Among 11 crystals of three elements, which one reaches a lattice thermal conductivity at 300 K of 15 W/(m K), within 2 W/(m K)? Candidates are calculated one by one with PBEsol in VASP. From earlier calculations, the transverse speed of sound of each candidate is already known:

```
candidate     structure  transverse speed of sound (km/s)
Al3BAs4           P-43m                              3.49
AgGaS2            I-42d                              2.14
CdGeP2            I-42d                              2.83
In3Sb2P            Imm2                              2.08
AlBN2              P3m1                              6.52
ScBSe3             R-3c                              2.53
MgCd2Se3           P3m1                              1.76
Al4As3P           I-42m                              3.47
LiMgP      half-Heusler                              4.72
Zn3TeS2            P3m1                              2.47
LuPO4          I4_1/amd                              3.33
```

Among crystals of three elements, a higher transverse speed of sound mostly goes with a higher lattice thermal conductivity at 300 K, at least in earlier results. That is a useful guide here. A first run on Zn3TeS2 yields 10 W/(m K). Since the result is below the target, I picked CdGeP2, with a higher transverse speed of sound of 2.83 km/s, and got 13 W/(m K). Done: CdGeP2 gives 13 W/(m K), close enough to 15 W/(m K), after two runs.